## Finding the pressure that gives CoPt (P4/mmm) a chosen lattice parameter a

The question here is at which pressure the lattice parameter a of CoPt (P4/mmm) reaches 2.6480 Å, within 0.0020 Å. I answered it with PET-OMat-S calculations in UPET. We were limited to runs at 0, 1.5, 3, 4.5 and 6 GPa.

A first run is made at 3 GPa. It gives 2.6714 Å. So far the result is too high. Since pressure usually shortens the lattice parameters, the next setting should be 6 GPa. The run with 6 GPa gives 2.6421 Å.

The runs at 3 GPa and 6 GPa enclose the target. The setting 4.5 GPa lies between them. There the result is 2.6485 Å. This value is close enough to 2.6480 Å. No further runs are needed.